**Finding a wanted shear modulus among crystals that contain oxygen**

My question here is which of 10 crystals that contain oxygen reaches a shear modulus of 53.38 GPa, with a tolerance of 3.00 GPa. I answered it by calculating candidates one after another with MACE-MPA-0 in MACE. The table below gives the formation energy for each candidate, as obtained in earlier calculations.

| candidate | structure | formation energy (eV/atom) |
|---|---|---|
| ZrHfSiSnO8 | Pmmm | -2.7937 |
| BaSrTaSnO6 | P4/mmm | -2.6925 |
| MgHfO3 | Pnma | -3.2784 |
| BaCuAgO2 | C2/c | -1.3365 |
| TaPbAsO6 | P312 | -2.0411 |
| Ba4ScTa2SbO12 | P4/mmm | -2.9391 |
| Na2BeSiO4 | Pc | -2.5920 |
| Li2SnPbO4 | P-6m2 | -1.5804 |
| Ca3Ru2O7 | I4/mmm | -2.0475 |
| Li6PbO5 | I4mm | -1.7456 |

In earlier results for crystals that contain oxygen, the formation energy and the shear modulus have mostly moved in opposite directions, a higher formation energy going with a lower shear modulus. I follow this trend in picking the next candidate. For MgHfO3, the first candidate, I obtain 93.66 GPa. Since the value exceeds the target, the next candidate should have a higher formation energy. I chose Ca3Ru2O7 (-2.0475 eV/atom) and obtained 45.99 GPa. As the value is too low, I went on to Na2BeSiO4, whose formation energy of -2.5920 eV/atom is lower. The calculation gives 53.68 GPa. I stop here, since this crystal meets the target of 53.38 GPa.